To find the strain along [100] under uniaxial stress that brings the volume per atom of Ga3AlAs4 (I-42m) to 23.43 Å³ (tolerance 0.01 Å³), we ran a series of GFN1-xTB calculations in tblite. Only the settings 0, +1, +2 and +3 % are accessible in the present set of runs.

At 0 %, the initial calculation yields 23.41 Å³. At this stage the result was too low. It is known that stretching a crystal usually gives it more volume, so +1 % was chosen next, giving 23.48 Å³. Linear interpolation between the results for the adjacent settings 0 % and +1 % reaches the target of 23.43 Å³ at about +0.3 %, but no available setting lies there. Both results fall outside the tolerance, and the closer one, 23.41 Å³, belongs to 0 %.